In this part I wanted to find out at which strain along [001] under uniaxial stress the density of Si2C3 (I-4m2) reaches 3.345 g/cm³, within 0.004 g/cm³. To answer this I ran calculations with LDA in CP2K 2026.2. I could only run the calculations at -2.4, -1.2, 0, +1.2 and +2.4 %.

At -1.2 %, where I began, the value came out as 3.368 g/cm³. The value so far was too high. Since stretching a crystal usually lowers its density, I moved to +1.2 %, which gave 3.326 g/cm³. Using the last two runs for a linear estimate, I expected the target at roughly +0.1 %. At 0 %, the closest setting I had, the result was 3.347 g/cm³. That is close enough to the target of 3.345 g/cm³, and the search ended after three runs.